### Screening point defects in crystals that contain palladium for a target defect formation energy

The aim is to find which of 11 point defects in crystals that contain palladium has a defect formation energy of 3.270 eV, within 0.100 eV. The defect formation energy is calculated with PBEsol in VASP, one candidate at a time. The maximum shift of a host atom of each candidate is already known from earlier calculations and is listed in the table below.

```
candidate  crystal structure                                                             defect  max. shift of a host atom (Å)
FeNiPd2                 P2/m  Ni-on-Pd antisite (next to 2 Fe, 4 Ni and 6 Pd), cell of 32 atoms                            0.1
TiPd2WSi4             P4/mmm                                        W vacancy, cell of 31 atoms                            0.1
LiGa2Pd              Heusler                                Pd-on-Ga antisite, cell of 32 atoms                            0.1
Ni2Pd                  P-3m1                                Pd-on-Ni antisite, cell of 27 atoms                            0.1
FePdSi4                 R-3m                                       Pd vacancy, cell of 23 atoms                            0.1
PdS2                       –                                Pd vacancy, sheet, cell of 23 atoms                            0.2
MgPd               CsCl type                                       Pd vacancy, cell of 31 atoms                            0.1
BaPd2AsP              P4/mmm                                 Pd-on-P antisite, cell of 30 atoms                            0.4
SrPd2Ge2              I4/mmm                                  Sr interstitial, cell of 26 atoms                            1.4
PdTe               NiAs type                                  Pd interstitial, cell of 33 atoms                            0.2
LaPd5                 P6/mmm                         Pd vacancy (8-fold site), cell of 35 atoms                            0.1
```

Among point defects in crystals that contain palladium, a larger maximum shift of a host atom has mostly gone together with a higher defect formation energy in earlier results, and the search uses this as a guide. The search starts with the W vacancy in TiPd2WSi4. Its calculated defect formation energy is 0.818 eV. To raise the value toward the target, we move to a larger maximum shift of a host atom with the Sr interstitial in SrPd2Ge2, whose maximum shift of a host atom is 1.4 Å. Its result is 3.305 eV. The result falls within the tolerance, so this crystal is the one sought, found after two runs.